The density of 10 crystals that contain germanium is calculated one by one with PBE (CP2K 2026.2) until one reaches 4.420 g/cm³ within 0.100 g/cm³. Mean atomic mass is available for every candidate:

| candidate | structure | mean atomic mass (u) |
|---|---|---|
| Ti3NbGe4 | Pmmm | 65.88 |
| TaInGe2O6 | P4/mmm | 53.70 |
| CoNi2AuGe4 | Pm | 82.98 |
| Si3Ge | Imm2 | 39.22 |
| Sc2Ru2SiGe | Pmn2_1 | 65.46 |
| Si6GeC | Pm | 31.64 |
| CaSc2Ge2 | P4mm | 55.05 |
| GeS | rock salt | 52.34 |
| CuAgGeS3 | Cm | 56.70 |
| Si2GeSnO8 | Imm2 | 31.29 |

The choice of candidates relies on earlier results for crystals that contain germanium, in which a higher mean atomic mass has mostly come with a higher density.

Ti3NbGe4 first. Result 6.603 g/cm³. Above target, so lower mean atomic mass next: TaInGe2O6, mean atomic mass 53.70 u, gives 6.580 g/cm³. Too high, so the search moves to a lower mean atomic mass. Si3Ge, with 39.22 u, gives 3.074 g/cm³. To bring the result up, GeS is calculated next, with a higher mean atomic mass of 52.34 u. It gives 4.338 g/cm³. Accepted as the crystal looked for. Total: four runs.